**Required biaxial strain in the (010) plane for a given density of Ta3WN4 (Imm2)**

I need the biaxial strain in the (010) plane at which Ta3WN4 (Imm2) has a density of 15.71 g/cm³, with a tolerance of 0.05 g/cm³. To find it I ran PBEsol calculations in VASP 6.6.1 at several settings. My runs are limited to -2, -1, 0, +1 and +2 %.

A first calculation at 0 % yields 15.47 g/cm³. The value so far is too low. Since stretching a crystal usually lowers its density, I moved to -1 %, which gave 15.71 g/cm³. That meets the target within tolerance. I ended the search after two runs.